Question: which of 12 crystals of four elements has an effective hole mass of 0.73 mₑ, within 0.09 mₑ? The effective hole mass is calculated with r2SCAN in VASP 6.6.1, one candidate at a time. The geometries used here were relaxed with PBEsol beforehand. Earlier calculations give the band gap of each candidate:

| candidate | band gap (eV) |
|---|---|
| Al2Ga5InN8 (I-4m2) | 2.194 |
| YInSi2O7 (C2) | 4.347 |
| AlGa4As3P2 (R3m) | 1.369 |
| Si2GeSnO8 (Cmm2) | 3.183 |
| Ba4SiGe3O12 (P1) | 4.345 |
| HfSi2GeO8 (Cmm2) | 3.375 |
| GaIn2BN4 (Pm) | 1.080 |
| BaHfAl2O6 (R32) | 3.749 |
| AlGa6As4P3 (R3m) | 1.351 |
| LiZnPSe4 (I-4) | 1.921 |
| La2ScGaO6 (P4/mmm) | 3.377 |
| KNaMnF4 (I4mm) | 1.813 |

Among crystals of four elements, those whose band gap is larger have mostly shown a larger effective hole mass in earlier results. The search uses this as a guide. First up is Ba4SiGe3O12, at 3.90 mₑ. This is too high. The next candidate should have a smaller band gap. GaIn2BN4, at 1.080 eV, gives 0.33 mₑ. The linear estimate from the last two results is a band gap of about 1.446 eV. The closest remaining candidate is AlGa4As3P2, at 1.369 eV: 0.20 mₑ. Moving away from the target, AlGa4As3P2 shows that band gap is not the only factor. The search goes on. Since the result falls short of the target, the next candidate is chosen with a larger band gap. This is LiZnPSe4, with a band gap of 1.921 eV, and its calculation yields 0.75 mₑ. That matches the target of 0.73 mₑ, so this is the crystal sought, found after four runs.